Using LAK in VASP, we calculate the formation energy of 15 crystals that contain barium one by one until a value of -1.04 eV/atom, within 0.10 eV/atom, turns up. The table below lists the volume per atom for each candidate, taken from earlier calculations.

| candidate | structure | volume per atom (Å³) |
|---|---|---|
| BaNaRePbO6 | F-43m | 14.3 |
| BaSrTi2O6 | Fm-3m | 12.8 |
| BaCaMg4As4 | P2/m | 25.7 |
| BaPbO3 | cubic perovskite | 16.5 |
| Ba2ScTaO6 | Fm-3m | 14.4 |
| BaZnAsF | P4/nmm | 22.2 |
| Ba2ZrTiO6 | Fm-3m | 14.1 |
| BaCdC2O6 | R-3m | 14.0 |
| BaCaHf2O6 | P4/mmm | 14.2 |
| BaMg2Pb | P4/mmm | 34.1 |
| Ba3InO | Pm-3m | 35.0 |
| BaPbO3 | Imma | 16.4 |
| BaSrZrPbO6 | F-43m | 15.4 |
| BaZnSbF | P4/nmm | 25.2 |
| BaRuO3 | cubic perovskite | 13.7 |

For crystals that contain barium, earlier results show that the formation energy is mostly higher where the volume per atom is larger. We let this guide the search.

1. First up is BaSrTi2O6, which gives -3.47 eV/atom.
2. That's too low, so next is a crystal with a larger volume per atom: BaMg2Pb, at 34.1 Å³. It gives -0.05 eV/atom.
3. A straight line through the last two results puts the target at a volume per atom of about 27.9 Å³. Of the remaining candidates, BaCaMg4As4 comes closest, with 25.7 Å³, and gives -1.00 eV/atom.

This is the crystal we were looking for, so the search ends here.